The question is at which pressure the volume per atom of LaScO3 (P-6m2) comes to 17.4 Å³, within 0.1 Å³. It is settled by PBEsol calculations run in Quantum ESPRESSO 7.5. Runs are possible only at 0, 1.5, 3 and 6 GPa.

Run one is at 0 GPa and gives 18.3 Å³. Next run: 1.5 GPa, chosen because the value is too high and pressure lowers the volume per atom. It gives 18.1 Å³. Following a straight line through the last two runs, about 6.8 GPa should hit the target. At 6 GPa, the nearest setting available, the result is 17.4 Å³. Target reached within the tolerance after three runs, so no further runs are needed.